Search for a specified mean nearest-neighbour distance among crystals that contain antimony

Calculations with PET-OMat-S in UPET are used to search 14 crystals that contain antimony for a mean nearest-neighbour distance of 2.1081 Å, within 0.0300 Å. One candidate is calculated at a time. Known values of the mean atomic mass for the candidates are as follows.

| candidate | structure | mean atomic mass (u) |
|---|---|---|
| AuSbS2 | R-3m | 96 |
| Al3GaSb2As2 | P-4m2 | 68 |
| GaIn2Sb3 | Pm | 111 |
| InAuSb2 | P3m1 | 139 |
| BaSb2 | Pa-3 | 127 |
| AlGaSbP3 | P3m1 | 52 |
| Na2BiSbO6 | R3 | 47 |
| Ni3Sb | Fm-3m | 74 |
| In2Sb2Te4SeS | Imm2 | 109 |
| In2SbP | P4/mmm | 96 |
| Au3SnSb | P2/m | 166 |
| AlBSbN | Pmm2 | 43 |
| ZnSnSbAs | R3m | 95 |
| Ga7Sb6P | R3m | 89 |

The selection relies on a trend seen in earlier results for crystals that contain antimony: those with a higher mean atomic mass mostly have a larger mean nearest-neighbour distance.

The initial candidate is Ni3Sb, which gives 2.5615 Å. Since the result exceeds the target, the next candidate should have a lower mean atomic mass. This is Na2BiSbO6 (47 u), which gives 2.1089 Å. This is the crystal in question, and no further candidates are examined.